We want to find the share of Ti replaced by Zr at which TiO2 (I4_1/amd) has a density of 4.41 g/cm³, allowing a tolerance of 0.05 g/cm³. The calculations use PET-OMAD-S in UPET 0.3.1. The available settings for this search are 0, 25, 50, 75 and 100 %, so the answer has to be taken from these alone.

A first calculation at 25 % gives a value of 4.18 g/cm³. This is too low, and a single run does not show which way to go. A second run at 50 % gives 4.42 g/cm³. The search is therefore complete after two runs. An interpolation between the calculated points places the exact value of 4.41 g/cm³ near 49.0 %.